**Control of density in Mn2Ga (I4/mmm) by share of Mn replaced by Cr**

At which share of Mn replaced by Cr does the density of Mn2Ga (I4/mmm) reach 8.000 g/cm³, within 0.040 g/cm³? This is answered by calculations with r2SCAN in GPAW. The admissible settings are 0, 25, 50, 75 and 100 %, and no values between them are computed.

We begin at 100 %, which yields 7.817 g/cm³. An extreme setting was used first, and the value it produced is below the target. Because no setting lies further out, the search proceeds inward to 50 %, which gives 8.233 g/cm³.

From a linear estimate based on the last two runs, the target should be reached at roughly 78 %. The nearest available setting is 75 %, so the next run is made there. It gives 8.021 g/cm³. The result lies within the tolerance of the target value, and the search stops after three runs.

The table below lists all runs described above, in the order in which they were made.

| share replaced (%) | density (g/cm³) |
|---|---|
| 100 | 7.817 |
| 50 | 8.233 |
| 75 | 8.021 |